# Biaxial strain in the (010) plane as a route to a target volume per atom in TaNbAsP (Imm2)

The question is at which biaxial strain in the (010) plane the volume per atom of TaNbAsP (Imm2) reaches 15.973 Å³, within 0.030 Å³. Calculations with SCAN in GPAW answer it. Calculations are available only at -3.6, -2.4, -1.2 and 0 %, so the answer must be chosen from these settings.

The first run, at 0 %, gives 16.416 Å³. The value so far is too high. Since stretching a crystal usually gives it more volume, the next run uses -1.2 %, which gives 16.204 Å³. A straight line through the last two runs reaches the target near -2.5 %. The nearest available setting, -2.4 %, gives 15.993 Å³. This meets the target of 15.973 Å³ within the tolerance, and no further runs are needed.